We look for the biaxial strain in the (0001) plane that gives Mn3Ni3AsP2 (P-6) a density of 7.49 g/cm³, within 0.02 g/cm³. Each run is a SevenNet-0 calculation in SevenNet. Runs were possible at a fixed set of settings only. These were -2.4, -1.2, 0, +1.2 and +2.4 %.

We start at 0 %. The result is 7.38 g/cm³. The current value is too low. Here the physics helps, since stretching a crystal usually lowers its density. The next setting is therefore −1.2 %. It gives 7.48 g/cm³. That is within the tolerance, and the search ends.